The aim was to find the share of As replaced by P for which the effective electron mass of Al2Ga2InAs5 (Cm) equals 0.071 mₑ to within 0.007 mₑ. To this end, PBE calculations were run with VASP 6.6.1. Only the settings 20, 60, 80 and 100 % can be used for the runs.

The first run, at 60 %, gave 0.095 mₑ. The first value lies above the target. To establish which way to proceed, a second run was carried out at 100 %. The result was 0.376 mₑ. The last step led away from the target. Accordingly, the next calculation was performed at 20 %, on the other side, yielding 0.058 mₑ. No setting is found that meets the tolerance. The results for the neighbouring settings 20 % and 60 % enclose the target of 0.071 mₑ without reaching it closely enough. The best result, 0.058 mₑ, is recorded for 20 %. Linear interpolation gives about 34 % as the point where the target would be met.